For GeSe2 (single layer), we look for the biaxial strain in its plane at which the band gap equals 0.264 eV within 0.007 eV. Each run uses r2SCAN in VASP 6.6.1. Our calculations admit no settings other than 0, +0.8, +1.6 and +3.2 %.

A first calculation at +1.6 % returns 0.300 eV. This value is too high, and one run does not tell us which way to go, so we add a second run at +3.2 %. It gives 0.368 eV.

From a linear estimate through the last two points, the target lies at about +0.75 %. At +0.8 %, the closest available setting, the calculation gives 0.264 eV. With this value inside the tolerance, the search stops. It takes three runs in all.